The question for Ti3CrN4 (P4/mmm) is at which share of Ti replaced by Hf its lattice parameter a reaches 3.1436 Å, within 0.0090 Å. We answer it with r2SCAN calculations in VASP 6.6.1. The calculations can be done at 0, 16.7, 50, 83.3 and 100 % and at no other settings.

The first run, at 100 %, gives 3.1628 Å.

The first run already used the setting at the end of the range, and its value came out too high. Only settings on one side remain, so the next run used 83.3 %, which gave 3.1390 Å.

That meets the target of 3.1436 Å within the tolerance, which ends the search after two runs.

Interpolated between the calculated points, the value 3.1436 Å is reached at roughly 86.5 %.